The elastic constant C11 of crystals with the zinc-blende structure: looking for a match

Among 13 crystals with the zinc-blende structure, we are looking for one whose elastic constant C11 is 284.7 GPa, to within 9.0 GPa. Each candidate is calculated in turn with optB86b-vdW in VASP 6.6.1. Earlier calculations give us a starting point: the volume per atom of each candidate, shown in the table below.

| candidate | volume per atom (Å³) |
|---|---|
| InSb | 35.6 |
| ScN | 14.4 |
| TaC | 14.0 |
| AlP | 20.7 |
| AlAs | 23.3 |
| GaN | 11.5 |
| CdTe | 35.2 |
| GaSb | 29.2 |
| InN | 15.8 |
| InAs | 29.0 |
| GaAs | 23.2 |
| AlN | 10.6 |
| AlSb | 29.8 |

We can use what earlier results tell us about crystals with the zinc-blende structure. In these, the ones with a larger volume per atom mostly have a lower elastic constant C11, and this steers the search.

The search opens with ScN, whose calculated elastic constant C11 is 175.0 GPa.

We are too low, which points to a crystal with a smaller volume per atom. With 10.6 Å³, AlN fits, and it gives 287.2 GPa.

This crystal matches the target of 284.7 GPa, so the search ends after two runs.